Among 12 crystals of space group P4/mmm, we search for one whose bulk modulus is 183.40 GPa within 6.00 GPa. The candidates are calculated one by one with PET-MAD-S 1.6, using UPET 0.3.1.

From earlier calculations, the mean nearest-neighbour distance of each candidate is already known. The values are listed below.

| candidate | mean nearest-neighbour distance (Å) |
|---|---|
| LuIn2Ge | 2.99 |
| K2ZrWS6 | 2.60 |
| InH2F | 1.94 |
| Ca2SnPCl3 | 2.80 |
| InCu2Au | 2.76 |
| NbMoC2 | 2.21 |
| Sc2AlGaAs4 | 2.69 |
| Rb5ICl4 | 3.36 |
| La2MgTlAg4 | 3.11 |
| Cs2AuSbCl6 | 2.81 |
| AgInTe2 | 3.00 |
| Sc6GaBiC2 | 2.43 |

In crystals of space group P4/mmm, as earlier results show, the bulk modulus mostly decreases as the mean nearest-neighbour distance becomes larger. This served as our guide in the search.

For NbMoC2, the first candidate, the calculated bulk modulus is 263.05 GPa. Since the value is too high, the next choice is Sc2AlGaAs4, with a larger mean nearest-neighbour distance of 2.69 Å. Its result is 81.78 GPa. A straight-line estimate through the latest two results gives a mean nearest-neighbour distance of about 2.42 Å. Of the candidates not yet calculated, Sc6GaBiC2 lies nearest, at 2.43 Å, and yields 97.29 GPa. After three runs, the search ends without a match. The results so far and the rule that guided the search both point to a wanted crystal with a mean nearest-neighbour distance between 2.21 Å and 2.43 Å, but none of the candidates not yet tried falls in that range. The closest result was that of NbMoC2, at 263.05 GPa.